The volume per atom of Si4Ge (R3m) depends on the biaxial strain in the (10-10) plane. Runs with PBEsol in VASP are used to find where it comes to 20.22 Å³, within 0.05 Å³. Runs can only be done at -1, 0, +1 and +2 %. Nothing in between is available.

The first run, at +2 %, gives 21.14 Å³. The value so far is too high. Since stretching a crystal usually gives it more volume, the next run moves to 0 %, which gives 20.52 Å³.

A straight line through the two latest runs crosses the target at about −1.0 %. The run at −1 %, nearest to this, gives 20.22 Å³. This meets the tolerance, which ends the search after three runs.